BaCaSi4 (P2/m): volume per atom against strain along [010] under uniaxial stress

Target: volume per atom of BaCaSi4 (P2/m) equal to 23.960 Å³ ± 0.010 Å³, varying the strain along [010] under uniaxial stress. Method: PBE, run in GPAW. Calculations are available only at the following settings: -1, 0, +1 and +2 %.

At 0 % the calculation yields 23.881 Å³. The setting +2 % is chosen next, since the value so far is too low and stretching a crystal usually gives it more volume. The calculation at +2 % gives 24.036 Å³. The linear estimate based on the last two runs is +1.0 %. At +1 %, the nearest setting available, the result is 23.962 Å³. The result lies within the tolerance, so the search ends here.